This page tracks a search for the strain along [001] under uniaxial stress that brings the transverse strain of ZrHfSi2O8 (I-4) to 0.5 % within 0.1 %, with each run done in UPET at the PET-MAD-S 1.6 level. Runs are only possible at the following settings: -2, -1, +1 and +2 %.

A first run at −1 % comes out at 0.2 %. Our current value is too low. Physics points the way here: a crystal that is stretched in one direction usually shrinks across it. Following that, we moved to −2 % and obtained 0.5 %. This meets the tolerance, and the search is finished.